The search covers 16 crystals that contain germanium and seeks an effective electron mass of 0.77 mₑ, within 0.06 mₑ. Each step is one revTPSS calculation in VASP. The geometries come from a prior relaxation with PBE. Table: band gap for each candidate, from earlier calculations.

```
candidate	band gap (eV)
Si9Ge5 (R3m)	0.422
Li4Cd2SiGeO8 (C2)	2.675
SiGe2SnO8 (P2/m)	1.576
Si4GeSn2CO16 (C2)	3.348
Li2In2SiGe3O12 (P1)	2.800
SiGe2Sn3N8 (Pm)	0.870
Si9Ge5 (Cm)	0.507
Li2GeTeO6 (R3)	1.929
Sc2SiGeO7 (Cm)	4.598
HfGe5N8 (I-4)	1.155
Li2CdGeO4 (C222_1)	2.492
ZrGeO4 (I-4m2)	2.995
Mg2ZnGeO4 (P2/m)	1.581
HfSi3Ge2N8 (Cm)	1.484
Zr6HfGeO16 (C2)	4.204
ZrHfGe2O8 (I-4)	3.991
```

Guide: among crystals that contain germanium, earlier results link a larger band gap with a larger effective electron mass in most cases.

First candidate: HfSi3Ge2N8, with 0.29 mₑ. The result is below the target. A larger band gap is needed, so Li4Cd2SiGeO8 (2.675 eV) comes next and gives 0.43 mₑ. To raise the result, the next crystal has a larger band gap: Si4GeSn2CO16, 3.348 eV, giving 0.68 mₑ. Drawing a straight line through the last two results gives a band gap of about 3.590 eV. The closest remaining crystal is ZrHfGe2O8, at 3.991 eV, with 0.76 mₑ. This crystal meets the target 0.77 mₑ, and the search ends.